This search covers 9 crystals that contain chlorine. The target is a formation energy of -1.510 eV/atom, within 0.050 eV/atom. We run MS2 in VASP for one candidate at a time. Here is the volume per atom for each candidate, taken from earlier calculations.

| candidate | structure | volume per atom (Å³) |
|---|---|---|
| Ca6As3BrCl2 | P31m | 30.772 |
| La2Br3Cl3 | P-6 | 28.861 |
| Li6MgCl8 | Fm-3m | 17.710 |
| SrCl2 | Pnnm | 33.638 |
| CsSnIBrCl | Pmmm | 40.561 |
| Rb2CdCl4 | I4/mmm | 31.840 |
| CsSnBrCl2 | P4/mmm | 36.139 |
| SrCl2 | fluorite | 28.562 |
| CsCdCl3 | cubic perovskite | 29.212 |

For crystals that contain chlorine, earlier results show that a larger volume per atom mostly goes with a higher formation energy. We use this to pick the next candidate. Candidate 1 is CsSnIBrCl. We get a formation energy of -1.291 eV/atom. Too high. We move to a smaller volume per atom and choose CsSnBrCl2, whose volume per atom is 36.139 Å³. The result is -1.441 eV/atom. A linear estimate from the last two results gives a volume per atom of about 34.105 Å³. Among the crystals left, SrCl2 (Pnnm) is nearest, at 33.638 Å³. It gives -2.603 eV/atom. Result of the search: none. The wanted crystal should have a volume per atom above 33.638 Å³ and below 36.139 Å³. This follows from the search rule and the results so far. But no candidate we have not yet tried is in that range. The closest we got was -1.441 eV/atom, for CsSnBrCl2.